# Selecting crystals that contain boron by Debye temperature

Calculations with SevenNet-0 in SevenNet, done one candidate at a time, are used to find which of 14 crystals that contain boron has a Debye temperature of 368.7 K within 20.0 K. The mean atomic mass of each candidate is already known:

| candidate | structure | mean atomic mass (u) |
|---|---|---|
| Sc9InSn2B3 | P-3m1 | 52.6 |
| LaLuRh6B4 | P6/mmm | 81.2 |
| BSbO4 | I4_1/amd | 32.8 |
| ZrCoBC | P4/nmm | 43.2 |
| Ba3Mg2HgB3O9F3 | R3 | 42.6 |
| MgB2 | P6/mmm | 15.3 |
| MgCdB4C4 | P2/m | 22.8 |
| Pb3BPO3 | P6_3/mmc | 88.9 |
| Fe6Ge2B | P-62m | 54.6 |
| AlIn3BP5 | Cm | 53.7 |
| InCu2BTe4 | I-4 | 95.4 |
| Ba3Mg2CdB3O9F3 | R3 | 38.4 |
| VCrB2 | P-1 | 31.1 |
| HfNbB2 | R-3m | 73.3 |

Within crystals that contain boron, earlier results link a higher mean atomic mass to a lower Debye temperature in most cases, which guides the choice of candidates. MgB2 comes first. Its Debye temperature is 815.1 K. Since the result exceeds the target, HfNbB2 follows, its mean atomic mass being higher at 73.3 u. The result is 432.4 K. The last two points, taken on a straight line, suggest a mean atomic mass of about 83.0 u. The best remaining match is LaLuRh6B4, with 81.2 u, and its result is 360.2 K. The search ends here, since this crystal meets the target of 368.7 K.